## Setting the volume per atom of MoSi2 (I4/mmm) by uniaxial strain along x

The task is to determine the uniaxial strain along x that brings the volume per atom of MoSi2 (I4/mmm) to 13.32 Å³ within 0.02 Å³. All runs use LDA in the unnamed plane-wave code. Only the settings -3, -2.5, -1.5, -1, -0.5, 0, +0.5, +1, +1.5, +2, +2.5 and +3 % can be run.

Run 1 at 0 %: 13.06 Å³.
Stretching a crystal usually gives it more volume. With the value too low, this points to +2.5 % as the next setting. Result: 13.39 Å³.
From a straight line through the two latest results, the target falls at roughly +1.97 %. The closest available setting is +2 %. It yields 13.32 Å³.
The target of 13.32 Å³ is met within tolerance, and the search stops here.